The task is to identify, among 8 crystals that contain tellurium, a crystal whose maximum zone-centre phonon frequency without LO shift equals 269.6 cm⁻¹ within 7.0 cm⁻¹. Calculations are performed with PET-OMAD-S in UPET for one candidate at a time. For every candidate the mean atomic mass is known in advance, and it is given in the table below.

```
candidate     structure  mean atomic mass (u)
ZnSnTe2          I4/mcm                 109.8
TlBiTe2            R-3m                 167.1
Mg4Te3S              Cm                  64.0
HgPbTeSe            R3m                 153.6
Ca2Zn3Te3Se2        R3m                  81.7
SnAs2Te4          I-4m2                 111.3
ZrSiTe           P4/nmm                  82.3
Zn3HgTe2Se2        P3m1                 101.2
```

For crystals that contain tellurium, earlier results indicate that a higher mean atomic mass mostly comes with a lower maximum zone-centre phonon frequency without LO shift, so the next candidate is picked accordingly.

The first candidate is TlBiTe2, for which the maximum zone-centre phonon frequency without LO shift comes out as 112.4 cm⁻¹. The result is below the target, so we continue with Zn3HgTe2Se2, a candidate with a lower mean atomic mass (101.2 u), and obtain 213.9 cm⁻¹. From the last two results on a straight line, the target lies at about 65.0 u in mean atomic mass. The run on Mg4Te3S (64.0 u) gives 302.9 cm⁻¹. The straight line through the last two results hits the target near 77.9 u in mean atomic mass. Of the crystals left, Ca2Zn3Te3Se2 is nearest, with 81.7 u. It comes out at 266.3 cm⁻¹. The crystal therefore matches the target within the tolerance and is the one the search was looking for.